**Finding the share of N replaced by P that gives BC2N (Pmm2) a chosen density**

The aim is to find the share of N replaced by P at which BC2N (Pmm2) has a density of 3.367 g/cm³, to within 0.008 g/cm³. Each trial setting is calculated with PBEsol using VASP 6.6.1. Runs are available at 0, 33.3, 66.7 and 100 % and at no other settings.

The first run, at 33.3 %, gives 3.424 g/cm³.

The result is too high, but a single run says nothing about which way to go. A second run at 0 % gives 3.472 g/cm³.

Fitting a straight line through the last two runs, we expect the target near 73 %. The closest setting available is 66.7 %, and there the result is 3.368 g/cm³.

With this result inside the tolerance, we stop after three runs.